# Matching a target minimum direct gap within a set of crystals that contain aluminium

Target: a minimum direct gap of 2.501 eV, within 0.100 eV, among 15 crystals that contain aluminium. Candidates are calculated one at a time with G0W0@PBE in VASP. Geometry relaxation was done separately, with PBE.

For each candidate the mean atomic mass is known in advance:

| candidate | mean atomic mass (u) |
|---|---|
| Al4SbAs3 (R3m) | 56.8 |
| ScAlCu2O4 (P2/m) | 32.9 |
| Al3InAs4 (P-4m2) | 61.9 |
| InAlN2 (R-3m) | 42.5 |
| AlGa3As3P (Amm2) | 61.5 |
| AlGaIn2S6 (P-6m2) | 51.9 |
| SrTiAl2O6 (I-42m) | 28.5 |
| ScAl2InN4 (P2/m) | 33.7 |
| Al4As3P (P3m1) | 45.5 |
| AlAs (zinc blende) | 51.0 |
| AlIn2SbP2 (I-4m2) | 73.4 |
| GaAlN2 (Cm) | 31.2 |
| AlGaSbP (P3m1) | 62.4 |
| AlF3 (R-3c) | 21.0 |
| AlAs (wurtzite) | 51.0 |

The choice relies on earlier results for crystals that contain aluminium: where the mean atomic mass is higher, the minimum direct gap is mostly smaller. Candidate 1, Al4SbAs3: minimum direct gap 1.543 eV. That is too low. Next comes a crystal with a lower mean atomic mass: AlGaIn2S6, at 51.9 u. It gives 0.895 eV. Against the rule of thumb, AlGaIn2S6 lies further from the target. So mean atomic mass does not decide alone. The search goes on. With the value too low, InAlN2 follows, with a lower mean atomic mass of 42.5 u. It yields 2.982 eV. By a linear estimate from the last two results, the target lies at about 44.7 u in mean atomic mass. Next is Al4As3P (45.5 u): 2.483 eV. This meets the target. Result: Al4As3P, 2.483 eV, after four runs.